Biaxial strain in the (100) plane and the mean nearest-neighbour distance of Ni4SiGe (Pmc2_1)

The question addressed here is at which biaxial strain in the (100) plane the mean nearest-neighbour distance of Ni4SiGe (Pmc2_1) comes to 2.3377 Å within 0.0004 Å. Calculations with PET-OMat-S in UPET 0.3.1 provide the answer. Calculations are available only at the settings -2.4, -1.6, -0.8 and 0 %.

Starting at 0 %, the calculation returns 2.3396 Å. Physical reasoning fixes the next step. The present value is too high, and stretching a crystal usually moves its atoms apart, so the search continues with −1.6 %, giving 2.3357 Å. A linear estimate from the last two results places the target near −0.78 %. The closest setting available, −0.8 %, yields 2.3377 Å. With the result inside the tolerance, the search is complete after three runs.